Among 11 crystals of four elements, we look for one whose effective hole mass equals 1.2 mₑ, within 0.1 mₑ, calculating one candidate after another with PBEsol in VASP. For each candidate, earlier calculations supply the band gap, shown in the table that follows.

| candidate | band gap (eV) |
|---|---|
| KScZr2O6 (I-42m) | 3.1 |
| Al3GaInSb5 (Pm) | 0.3 |
| Al4Sb2AsP (Pmm2) | 0.6 |
| AlGa3InAs5 (C2) | 0.4 |
| LiY3Te2S3 (P-62m) | 1.5 |
| LuScNb2O8 (P2) | 3.6 |
| Mg2InAgSe4 (I-42m) | 1.1 |
| AlGa2BN4 (P-42m) | 2.9 |
| Li3VTe3S (R3m) | 0.7 |
| CaTi2SnO6 (Pmm2) | 1.7 |
| AlIn2As2P (Pm) | 0.4 |

Among crystals of four elements, a larger band gap mostly goes with a larger effective hole mass, according to earlier results. The search uses this to choose among the candidates.

1. The search begins with LuScNb2O8. Its effective hole mass comes out at 2.3 mₑ.
2. Since the value is too high, the next choice is CaTi2SnO6, with a smaller band gap of 1.7 eV. The calculation returns 1.2 mₑ.

The search therefore ends with this crystal as the one sought.